**Which of the crystals of four elements had the band gap we wanted**

Among 11 crystals of four elements, we looked for a crystal whose band gap came to 6.046 eV, to within 0.200 eV, running HSE06@PBE in GPAW 26.7.0 for one candidate at a time. All the crystal structures had been relaxed beforehand with LDA, and those were the structures the calculations used.

The table below gave the mean atomic mass of each candidate, known before the search started.

| candidate | mean atomic mass (u) |
|---|---|
| NbInPb2O6 (P4/mmm) | 72 |
| ZnAlBiS4 (I-4) | 61 |
| BaSrHf2O6 (Amm2) | 68 |
| Ba4HfSnO8 (C2/m) | 70 |
| Zn3BeCd4Te8 (Pm) | 105 |
| NaLiNb2O6 (R3) | 31 |
| Y2BrNF2 (P-6m2) | 52 |
| HfGeSn2O8 (Cmm2) | 51 |
| AlGaP2O8 (C2) | 24 |
| Zn5Cd2HgS8 (Pm) | 63 |
| InBSbP (P3m1) | 70 |

We relied on a trend from earlier results for crystals of four elements: a higher mean atomic mass mostly came with a smaller band gap.

The search began with Y2BrNF2, at 4.072 eV.

With the result below the target, we chose NaLiNb2O6, which had a lower mean atomic mass at 31 u, and got 6.052 eV.

So this crystal was the one, and the search ended.